Target minimum direct gap: candidates from crystals that contain aluminium

This search goes through 8 crystals that contain aluminium one at a time, calculating the minimum direct gap with optB88-vdW in SIESTA 5.4.2, until one reaches 2.64 eV within 0.10 eV. The crystal structures had been relaxed beforehand with PBE.

For guidance, the known mean atomic mass of each candidate:

```
candidate,structure,mean atomic mass (u)
Al2O3,R-3c,20
AlCuO2,P6_3/mmc,31
Al4C3,R-3m,21
AlGa2As3,Imm2,65
AlGaInAs3,Imm2,73
SrHfAl2O6,P4/mmm,42
CaLaAlO4,I4mm,39
La2YAlO6,P4/mmm,49
```

The choice is steered by earlier results for crystals that contain aluminium, in which mean atomic mass and minimum direct gap mostly move in opposite directions, a higher mean atomic mass going with a smaller minimum direct gap.

We begin with AlGaInAs3. Its minimum direct gap is calculated as 0.30 eV. Below target, hence a candidate with a lower mean atomic mass: La2YAlO6, with 49 u, giving 1.93 eV. On a straight line through the last two results, the target would lie at a mean atomic mass of roughly 39 u. Among the remaining candidates CaLaAlO4 comes closest, with 39 u. It gives 3.49 eV. Linear estimate from the last two results: a mean atomic mass of about 44 u. The closest remaining candidate is SrHfAl2O6, at 42 u, which gives 2.71 eV. This is the crystal we were looking for, so the search stops here.